### Picking one of the crystals that contain boron by its heat capacity at 300 K

The task is to find, among 11 crystals that contain boron, a crystal with a heat capacity at 300 K of 22.5 J/(K·mol of atoms) give or take 0.4 J/(K·mol of atoms). We work through the candidates one by one, using PET-OMAD-S in UPET.

The mean atomic mass of the candidates is already available and is listed here.

```
candidate  structure  mean atomic mass (u)
OsB2        P6_3/mmc                  70.6
AlB2N3          P3m1                  15.1
LuBSe3          R-3c                  84.5
YMg2B6          R-3m                  22.5
TaV2B6          R-3m                  38.6
HfTi3B8       P6/mmm                  34.0
Hf3AlB8       P6/mmm                  54.1
AlB3N4         P-43m                  14.4
CuBTe2         I-42d                  82.4
B6Sb5As           Cm                  62.4
LuCo3B2       P6/mmm                  62.2
```

For crystals that contain boron, earlier results point to a simple trend: the mean atomic mass and the heat capacity at 300 K tend to rise together, so a higher mean atomic mass mostly means a higher heat capacity at 300 K. That trend guides our choice.

The search opens with AlB2N3, whose calculated heat capacity at 300 K is 11.7 J/(K·mol of atoms). Too low. The next candidate should have a higher mean atomic mass, so we pick CuBTe2, with 82.4 u, and get 21.9 J/(K·mol of atoms). We are too low, which points to a crystal with a higher mean atomic mass. With 84.5 u, LuBSe3 fits, and it gives 22.4 J/(K·mol of atoms). This is the crystal we were looking for.